The goal is a mean nearest-neighbour distance of 2.582 Å for GaIn3As4 (Pmm2), within 0.001 Å. We look for the biaxial strain in the (001) plane that gives it. The runs use SevenNet-0 in SevenNet. Nothing between the listed points is computed. The available settings are -1, 0, +1 and +2 %.

At 0 %, the first run gives 2.591 Å. Right now we are too high. From physics, stretching a crystal usually moves its atoms apart. So the next run should use -1 %. That run gives 2.582 Å. That is close enough to the target. The search took two runs.